The task is to find the biaxial strain in the (010) plane at which CoNi3Si3Ge (Pm) has a mean nearest-neighbour distance of 2.2551 Å, within 0.0006 Å. The runs use LDA in CP2K. The set of possible settings is fixed. It consists of 0, +1, +2 and +3 %.

At 0 %, the first run gives 2.2431 Å. Because stretching a crystal usually moves its atoms apart and the current value is too low, the next setting to try is +2 %. This yields 2.2502 Å.

From the last two runs, a straight line puts the target at about +3.4 %. At +3 % the value is 2.2548 Å. That meets the tolerance, and the search stops after three runs.